## A crystal with a given band gap among crystals of space group P2_1/c

The aim is to find, among 14 crystals of space group P2_1/c, one with a band gap of 6.27 eV ± 0.20 eV. Candidates are calculated one by one with HSE06 in VASP. Structures were taken from an earlier relaxation with r2SCAN. The candidates and their known mean atomic mass are listed here.

| candidate | mean atomic mass (u) |
|---|---|
| NaBO2 | 16.45 |
| BaZrAl2O6 | 37.85 |
| PdPtTe4 | 135.32 |
| SnSiO4 | 35.13 |
| FeAsSe | 69.91 |
| LiBO2 | 12.44 |
| TaSN | 75.67 |
| CuBO2 | 26.59 |
| NaSb | 72.38 |
| HfSnO4 | 60.20 |
| LuScAl2Se6 | 74.77 |
| LaTaO4 | 63.98 |
| ZrS2 | 51.78 |
| MgSc2GeO6 | 28.28 |

Earlier data on crystals of space group P2_1/c show a trend. A higher mean atomic mass mostly comes with a smaller band gap. A first calculation on NaSb gives 0.92 eV. Too low. Next is LiBO2, whose mean atomic mass is lower at 12.44 u. The result is 7.56 eV. From a straight line through the last two points, the target lies near a mean atomic mass of 24.08 u. We take CuBO2, at 26.59 u, and get 3.16 eV. A straight line through the last two results puts the target at a mean atomic mass of about 16.59 u. Of those left, NaBO2 is nearest, with 16.45 u. It gives 6.11 eV. This meets the target of 6.27 eV. The search ends here.